## SiGeSn2 (Pmm2): finding the biaxial strain in the (001) plane that gives a chosen mean nearest-neighbour distance

At which biaxial strain in the (001) plane does the mean nearest-neighbour distance of SiGeSn2 (Pmm2) come to 2.5667 Å, within 0.0010 Å? I answered this with PET-MAD-S 1.6 calculations in UPET. The settings are limited to -0.75, 0, +0.75 and +1.5 %, so any run has to use one of them.

The first run, at 0 %, gave 2.5581 Å.

The value so far is too low. Since stretching a crystal usually moves its atoms apart, I moved to +0.75 %, which gave 2.5670 Å.

Since this lies within the tolerance, no further runs were needed. The search took two runs in total.

Interpolating between the runs, I estimate that exactly 2.5667 Å would be reached at about +0.725 %.